The share of Zr replaced by Si at which La4Zr3O12 (R-3) attains a given formation energy

The share of Zr replaced by Si is sought at which La4Zr3O12 (R-3) has a formation energy of -3.591 eV/atom, within 0.020 eV/atom, using calculations with MACE-MPA-0 in MACE 0.3.16. Runs could be performed at 0, 33.3, 66.7 and 100 % and at no other settings.

The search starts at 100 %, which gives -3.202 eV/atom.

The value from the first run, made at an extreme setting, exceeds the target. With the search thus confined to one side, 66.7 % follows and gives -3.316 eV/atom.

The last step went the right way but not far enough, so the next run is at 0 %. It gives -3.583 eV/atom.

The search thus ends after three runs, the target of -3.591 eV/atom being met within the tolerance.